Sought here is the strain along [001] under uniaxial stress at which BaSrCl2F2 (Imma) attains a mean nearest-neighbour distance of 2.748 Å, within 0.001 Å, as calculated with PET-MAD-S 1.6 in UPET. Calculations can only be run at -0.75, 0, +0.75 and +1.5 %.

The first run, at 0 %, gives 2.746 Å.

Because stretching a crystal usually moves its atoms apart, a value that is too low calls for a move toward +0.75 %. The run there gives 2.748 Å. With this, the search is complete after two runs.